We have been working through 9 titanium vacancies to find one with a defect formation energy of 3.62 eV, within 0.50 eV, by calculating the defect formation energy of each candidate in turn with PBEsol in the unnamed plane-wave code. For each of the candidates, the outward shift of the neighbours is available from previous calculations, as shown below.

```
candidate   crystal structure                                                                  defect  mean outward shift of neighbours (Å)
Ba2ZrTiO6                Pmm2                                            Ti vacancy, cell of 39 atoms                                 0.195
ZrTi2Pb3O9               Pmm2                                            Ti vacancy, cell of 29 atoms                                 0.189
ZrHf2TiO8                 I-4                                            Ti vacancy, cell of 47 atoms                                 0.240
TiO2                 I4_1/amd                                            Ti vacancy, cell of 29 atoms                                 0.189
TiSi2                    Cmcm                                            Ti vacancy, cell of 29 atoms                                -0.093
Sr2TiO4                  Immm  Ti vacancy, −0.75% biaxial strain in the (100) plane, cell of 34 atoms                                 0.115
Ti3SiC2              P6_3/mmc                              Ti vacancy (6-fold site), cell of 47 atoms                                 0.076
Ti3PtSi4                   Pm                              Ti vacancy (site 2 of 3), cell of 31 atoms                                -0.091
Ti4Al2WC3                 R3m                              Ti vacancy (site 4 of 4), cell of 39 atoms                                 0.026
```

The selection was guided by the trend seen earlier for titanium vacancies, in which a larger outward shift of the neighbours mostly comes with a higher defect formation energy. We began with the Ti vacancy in Ti3SiC2 and obtained a defect formation energy of 7.82 eV. With the value above the target, we moved to the Ti vacancy in Ti3PtSi4, whose outward shift of the neighbours of -0.091 Å is smaller, and found 1.90 eV. Since the value lay below the target, the next candidate was the Ti vacancy in Ti4Al2WC3, which has a larger outward shift of the neighbours of 0.026 Å, and its calculation returned 5.48 eV. No crystal matching the target of 3.62 eV was found. According to the rule that steered the search and the values computed so far, the wanted crystal would have an outward shift of the neighbours somewhere between -0.091 Å and 0.026 Å, and the untried candidates all lie outside this window. The result closest to it was the Ti vacancy in Ti3PtSi4's, at 1.90 eV, after three runs in all.